The density of NiIBr (R3m) depends on the biaxial strain in the (0001) plane. We look for the setting that gives 5.92 g/cm³, within 0.02 g/cm³. Each run uses rev-vdW-DF2 in VASP. We restrict the search to the settings we can compute, which are -2, -1, 0, +1 and +2 %.

The first run, at 0 %, gives 5.77 g/cm³. Physics points the way here: stretching a crystal usually lowers its density. With the value too low, we pick -1 %. The result is 5.85 g/cm³.

The last two runs give a linear estimate of about -1.9 %. We choose -2 %, the closest setting, and find 5.93 g/cm³. We are within the tolerance now, and the search stops after three runs.